### Tuning the minimum direct gap of WMoS4 (P-6m2) by biaxial strain in the (0001) plane

We want the biaxial strain in the (0001) plane at which WMoS4 (P-6m2) has a minimum direct gap of 1.118 eV, to within 0.020 eV. The runs below use LDA in FLEUR. The structures used here were first relaxed with PBE+D3(BJ). The tabulated values were then calculated on those fixed structures. For this question, the choice is limited to 0, +1.5, +3 and +4.5 %, since those are the only settings at which runs are possible.

The first run, at 0 %, gives 1.552 eV. Starting from an extreme setting, the first result was too high. Settings on that side are exhausted by definition, so we move inward to +1.5 %. The result there is 1.387 eV. A straight line through the last two runs reaches the target at about +3.9 %. The nearest available setting is +4.5 %, which gives 1.115 eV. That meets the target within the tolerance, which ends the search after three runs.